The aim here is to find the share of Sb replaced by P at which the density of GaSb (zinc blende) reaches 4.893 g/cm³, to within 0.060 g/cm³. This was done with calculations using PBE in GPAW 26.7.0. In practice, runs were possible at the following settings and no others: 0, 25, 50, 75 and 100 %.

Starting at 50 % gives a value of 4.782 g/cm³. As the value is too low and the right direction is not yet known, the next run was at 75 %. It gives 4.401 g/cm³.

The value moved away from the target, so 0 %, on the opposite side, was tried next and gives 5.311 g/cm³. The last two runs, joined by a straight line, point to about 34 %. At 25 %, the closest setting to that, the value is 5.079 g/cm³. The search found no setting within the tolerance. The results for 25 % and 50 %, which are neighbours, lie on either side of the target of 4.893 g/cm³. Of these, 50 % is closer, with 4.782 g/cm³. By linear interpolation, the target would be reached at about 41 %.